# Adjusting the thickness of a film with (10-10) faces to set the mean nearest-neighbour distance of ZrRuP (P-62m)

Calculations with MACE-MPA-0 in MACE 0.3.16 were made to find at which thickness of a film with (10-10) faces the mean nearest-neighbour distance of ZrRuP (P-62m) would come to 2.535 Å, with a tolerance of 0.001 Å. Only the settings 5.6, 11.1, 16.7 and 22.2 Å were open to calculation.

The value obtained in the first run, at 16.7 Å, was 2.531 Å. The value was too low. Since one run alone did not indicate the direction, a second one followed at 22.2 Å, giving 2.535 Å. With this value inside the tolerance, the search was complete after two runs.